For LiV2O4 (spinel), the aim is a density of 4.286 g/cm³, within 0.007 g/cm³. The question is what biaxial strain in the (001) plane gets there, and PBEsol calculations in Quantum ESPRESSO answer it. Not every setting is open to calculation. Runs can be carried out at -1.5, -0.75, 0, +0.75 and +1.5 % only.

At 0 %, the starting point, the result is 4.255 g/cm³. The result so far is too low, and physics points the way: stretching a crystal usually lowers its density. Moving accordingly to -1.5 % gives 4.324 g/cm³. A straight line through the last two runs reaches the target at about -0.67 %. The nearest available setting is -0.75 %, which gives 4.289 g/cm³. This lands close enough to the target of 4.286 g/cm³, and the search stops there.